Goal: find the shear strain between [0001] and [1-100] at which the minimum direct gap of ScInN2 (R-3m) is 2.188 eV, give or take 0.009 eV. The calculations are done with PBE in CP2K. The available settings are 0, +1.8, +3.6 and +5.4 %, and no others can be run.

The first result, at 0 %, is 2.267 eV. With the first run at one end of the range and its value too high, the remaining choices all lie on one side. Running +3.6 % gives 2.167 eV. The target lies between the results at 0 % and +3.6 %, so we try +1.8 %, which lies between them. It gives 2.214 eV. No setting hits the target here. +1.8 % and +3.6 % sit next to each other and their results bracket 2.188 eV, yet both miss the tolerance. The nearest one is +3.6 %, at 2.167 eV, and interpolating linearly between them puts the target at roughly +2.8 %.